The question here is which of 10 crystals of two elements reaches a bulk modulus of 78.8 GPa, within 3.0 GPa. Candidates are calculated one after the other with PET-MAD-S 1.6, using UPET. The table below lists the volume per atom of each candidate, taken from earlier calculations.

| candidate | structure | volume per atom (Å³) |
|---|---|---|
| ZrNi | CsCl type | 16.305 |
| NaBr | rock salt | 26.325 |
| SiGe | NiAs type | 17.741 |
| RuSb4 | P2_1/c | 25.262 |
| Mg2Pb | CdI2 type | 25.046 |
| Ge7Pb3 | Cm | 28.053 |
| Mg2Cu5 | I4/mmm | 13.533 |
| AuPb4 | Ccce | 29.574 |
| Al5Mo | P6_322 | 15.051 |
| Si5Sn | Amm2 | 22.319 |

Within crystals of two elements, previous results show an opposite trend between the two properties: as the volume per atom increases, the bulk modulus mostly decreases. The next candidate is chosen with this in mind.

First, Mg2Pb is calculated. Its bulk modulus is 38.5 GPa. Too low, so the next choice is ZrNi, whose volume per atom is smaller (16.305 Å³). The result is 121.2 GPa. Drawing a straight line through the last two points gives a volume per atom of roughly 20.786 Å³ for the target, and the nearest remaining candidate, Si5Sn (22.319 Å³), yields 76.8 GPa. This crystal fits the search, and no further candidates are needed.